We search for the biaxial strain in the (001) plane that brings the density of ZrHfTiN3 (Imm2) to 9.49 g/cm³. The tolerance is 0.02 g/cm³. All runs use PET-OMAD-S in UPET. Calculations can be done for -3, -2, -1 and 0 % and for no other setting.

First run: at 0 %, the value is 9.15 g/cm³. So far the result is too low. Since stretching a crystal usually lowers its density, the next run uses −1 %. The result is 9.27 g/cm³.

Drawing a straight line through the last two results gives about −2.8 %. The nearest setting we can use is −3 %. There the value is 9.50 g/cm³. The tolerance is met, so the search ends. It took three runs in total.